### A target formation energy among crystals of space group C2/c

We search 11 crystals of space group C2/c for a formation energy of -2.889 eV/atom within 0.090 eV/atom, calculating each candidate separately with PBEsol in VASP 6.6.1. The table below shows the mean nearest-neighbour distance of each candidate, as found in earlier calculations.

| candidate | mean nearest-neighbour distance (Å) |
|---|---|
| CaSi2O5 | 1.737 |
| Li2TiO3 | 1.981 |
| KSbS2 | 2.627 |
| Ag2GeO2 | 1.997 |
| LiSbS2 | 2.625 |
| VWN2 | 2.101 |
| KSbO2 | 2.155 |
| Al2Ge2O7 | 1.746 |
| CaSiSnO5 | 1.799 |
| CaTiCl5 | 2.426 |
| MgSiO3 | 1.703 |

Among crystals of space group C2/c, a larger mean nearest-neighbour distance mostly goes with a higher formation energy, according to earlier results. The search uses this to pick candidates.

The search begins with Li2TiO3, which gives -2.740 eV/atom. To bring the value down, the next candidate is CaSiSnO5, with a smaller mean nearest-neighbour distance of 1.799 Å. It gives -2.616 eV/atom. With CaSiSnO5, the value moves away from the target, which shows that the mean nearest-neighbour distance is not the only factor at work. Since the value is too high, we move to a smaller mean nearest-neighbour distance and calculate MgSiO3 (1.703 Å), which yields -2.913 eV/atom. The result falls within the tolerance of the target, so this crystal is the one sought, found after three runs.